## Na2Se (antifluorite): which strain along [001] under uniaxial stress gave the transverse strain we were after

We used VASP with PBEsol to work out which strain along [001] under uniaxial stress gave Na2Se (antifluorite) a transverse strain of −0.4 %, allowing 0.1 % either way. Only the settings -3, -1.5, +1.5 and +3 % are admissible for the calculations.

We opened with a run at −1.5 %. It returned 0.4 %.
At this point the value was too high. We knew that a crystal that is stretched in one direction usually shrinks across it, so we moved to +3 %, which gave −0.7 %.
We drew a straight line through the last two points, which hit the target near +1.8 %. We ran at +1.5 %, the closest setting we had, and got −0.4 %.
So we had hit the target within the tolerance and stopped.